Among 9 crystals of four elements, one with a volume per atom of 13.001 Å³ is sought. The tolerance is 0.500 Å³. Calculations run one by one with VASP and LDA. The following table lists each candidate with its mean atomic mass.

```
candidate    structure  mean atomic mass (u)
Co2Pt2Si3Ge         Pm                 83.11
Zn2InAgSe4          Pm                 83.67
ZnHgTeS           P3m1                106.41
SiPb4IBr3        P-43m                135.94
Ga5InAs3P3        P3m1                 65.09
LaYSi2O7            C2                 36.00
Ti2V2SiGe         P4mm                 49.72
MgCd2HgSe4       I-42m                 95.70
LaRu3SiGe     P6_3/mmc                 90.47
```

This search draws on earlier results for crystals of four elements. In those, the volume per atom was mostly larger when the mean atomic mass was higher. The next candidate is chosen accordingly.

The search starts with SiPb4IBr3. The result is 38.128 Å³.

The target is lower. Hence LaYSi2O7 is tried, whose mean atomic mass is lower at 36.00 u. Its value is 13.325 Å³.

This is the crystal sought. The search stops after two runs.